Adjusting the biaxial strain in the (0001) plane to give LiPF6 (R-3) a chosen minimum direct gap

For LiPF6 (R-3), the task is to find the biaxial strain in the (0001) plane at which the minimum direct gap comes to 7.440 eV, give or take 0.007 eV. The runs were done with PBE in VASP. Keep in mind that we can only run the calculations at 0, +1, +2 and +3 %, so the answer has to be one of those settings.

The first run, at 0 %, gives 7.528 eV. Starting at an extreme setting has a useful consequence here: the value was too high, so every remaining candidate lies on the same side. The next run used +1 % and returned 7.483 eV. The last two points, joined by a straight line, hit the target at about +2.0 %. The nearest setting to that is +2 %, which comes out at 7.437 eV. This result is within the tolerance, which ends the search.